At which pressure does the lattice parameter a of NiIr11 (P-6m2) reach 2.7085 Å, within 0.0007 Å? We answer this with r2SCAN calculations in the unnamed code. The calculations can be run at 0, 2, 4 and 6 GPa and at no other settings.

The first run, at 0 GPa, gives 2.7187 Å.
So far the result is too high. It is known that pressure usually shortens the lattice parameters, so 2 GPa is the next setting to try. It gives 2.7136 Å.
The last two runs, joined by a straight line, point to about 4.0 GPa. The closest setting we can use is 4 GPa, giving 2.7088 Å.
That is close enough to the target of 2.7085 Å, and no further runs are needed.